We look for the biaxial strain in the (0001) plane that brings the minimum direct gap of MgGeN2 (R3m) to 0.53 eV, allowing a deviation of 0.02 eV. The runs are BLYP calculations carried out in Quantum ESPRESSO. Before these calculations, the structures were relaxed with PBEsol, which is not the method used for the values themselves. Here the available settings are -1.6, -0.8, 0, +0.8 and +1.6 %, and results exist for no others.

Starting at 0 %, the result is 0.36 eV. The value is below the target, but one run alone does not show the direction, so we try +0.8 % next and obtain 0.27 eV. Taking the last two runs as points on a straight line puts the target at roughly -1.51 %. Running at -1.6 %, as near to that as the settings allow, gives 0.52 eV. This is within the tolerance, so the search ends here after three runs.